## On the choice of pressure that gives InAgSO (P3m1) a desired volume per atom

For InAgSO (P3m1), the aim is to find the pressure at which the volume per atom comes to 19.190 Å³ within 0.050 Å³. Calculations with PBE, carried out in VASP 6.6.1, settle the matter. Only the settings 0, 1, 2 and 4 GPa are open to calculation, which means that the value in question has to be located within this fixed set.

The search opens with a run at 0 GPa, which gives 20.257 Å³. It is known that pressure lowers the volume per atom. With the current value too high, this fixes the side on which the search must continue, and the run with 2 GPa returned 19.685 Å³. The last two runs, joined by a straight line, suggest that the target is reached at about 3.7 GPa. We therefore take 4 GPa, the nearest setting, and obtain 19.200 Å³. The result falls within the tolerance of the target, and the search is complete after three runs.